Adjusting share of Te replaced by Se to reach a target density in CdSn2Pb3Te6 (Cmmm)

We want the share of Te replaced by Se at which CdSn2Pb3Te6 (Cmmm) has a density of 7.083 g/cm³, with a tolerance of 0.004 g/cm³. Each run is a PET-OMat-S calculation in UPET. For this question, the set of allowed settings is fixed: 0, 33.3, 50, 83.3 and 100 %.

At 100 %, the first run gives 7.057 g/cm³.

The result of the first run, made at the edge of the range of settings, was below the target. This leaves settings on one side only. Of these, 83.3 % is run next, with the result 7.084 g/cm³. This lies within the tolerance around the target, and the search is complete after two runs.